**Locating a chosen formation energy within crystals of three elements**

Which of 10 crystals of three elements has a formation energy of −3.36 eV/atom, within 0.10 eV/atom? To answer this, I calculated the formation energy of one candidate after another with PBEsol+D3 in SIESTA 5.4.2.

The mean atomic mass of each candidate is already known and is listed in the following table.

```
candidate                  mean atomic mass (u)
LaAlO3 (R-3c)                                43
In8SeS7 (Cm)                                 76
Ga6PN5 (Cm)                                  43
In8Sb7As (Fmm2)                             115
GaInP2 (P3m1)                                62
NaMgF3 (Pnma)                                21
NaMgF3 (cubic perovskite)                    21
Mg5ZnO6 (Cmmm)                               24
Zn5Te4Se (I-4)                               92
MgCdCl4 (P2/m)                               46
```

For crystals of three elements, earlier calculations show that the formation energy mostly rises with the mean atomic mass: a higher mean atomic mass usually comes with a higher formation energy. This guided my choice. Starting with In8SeS7, I obtain −0.68 eV/atom. Because this is too high, I picked NaMgF3 (Pnma) next, with a lower mean atomic mass (21 u). The calculation yields −3.45 eV/atom. The search therefore ends here, with this crystal as the one sought.